## Crystals that contain lithium screened for a given band gap

Calculations with PBEsol in GPAW with local orbitals were run one candidate at a time to find which of 11 crystals that contain lithium had a band gap of 3.8 eV, within 0.1 eV. All structures used here had first been relaxed with PBE. The table below gives the mean atomic mass of every candidate, which was known beforehand.

```
candidate   structure  mean atomic mass (u)
NaLiTa2O6        Cmmm                  48.8
NaLiNb2O6        Cmmm                  31.2
Li3VO4         Pmn2_1                  17.0
LiGaAs2O7          C2                  30.8
NaLiNbSbS6         R3                  43.7
NaLiZrMoO6         R3                  31.3
LiAu2As2       I4/mmm                 110.1
NaLiBi2O6        Cmmm                  54.4
LiAlAs2O7          C2                  26.9
LiNbS2       P6_3/mmc                  41.0
NaLiNbVS6          R3                  36.6
```

We used a trend seen in earlier results for crystals that contain lithium: a higher mean atomic mass mostly went with a smaller band gap.

NaLiNb2O6 was taken first, and its band gap came out at 1.4 eV.

The result was below the target, and we moved to a lower mean atomic mass with Li3VO4 (17.0 u), which gave 3.8 eV.

With this result close enough to 3.8 eV, the search among the crystals was complete.